This work finds, by PBEsol calculations with ABINIT, the thickness of a film with (10-10) faces for which the band gap of Li3P (P6_3/mmc) equals 0.8 eV to within 0.1 eV. We considered exclusively the values 3.6, 7.3, 10.9 and 14.6 Å.

We start at 7.3 Å and obtain 0.5 eV. Below target after one run, the search continues at 10.9 Å, with a result of 0.4 eV.

The wrong direction was taken last time. A run at 3.6 Å returns 0.9 eV. Agreement with the target of 0.8 eV is within the tolerance, which concludes the search after three runs.

Below, the runs appear in the order in which they were made.

```
thickness (Å),band gap (eV)
7.3,0.5
10.9,0.4
3.6,0.9
```